Matching a wanted Fermi velocity within a set of crystals of the CdI2 type that contain tellurium

Among 8 crystals of the CdI2 type that contain tellurium, we look for one with a Fermi velocity of 4.784 ×10⁵ m/s, to within 0.100 ×10⁵ m/s. Calculations use r2SCAN+rVV10 in VASP, one candidate per run. The table below lists the volume per atom for each candidate, taken from earlier calculations.

```
candidate  volume per atom (Å³)
SiTe2                     28.13
ReTe2                     25.77
Te2C                      21.14
IrTe2                     24.49
NiTe2                     22.67
VTe2                      25.98
RhTe2                     24.11
HfTe2                     30.89
```

Earlier results for crystals of the CdI2 type that contain tellurium point to a trend. A larger volume per atom mostly comes with a lower Fermi velocity, so we pick candidates accordingly.

The calculation for NiTe2, our first candidate, gives a Fermi velocity of 5.875 ×10⁵ m/s.

The last value is too high. A larger volume per atom points to IrTe2, at 24.49 Å³, which gives 5.881 ×10⁵ m/s.

IrTe2 does not follow the rule of thumb: its result lies further from the target. Other things besides the volume per atom matter, and the search continues. To bring the result down, I turned to ReTe2, which has a larger volume per atom of 25.77 Å³. Its result is 4.723 ×10⁵ m/s.

This is the crystal we were looking for, so the search ends here.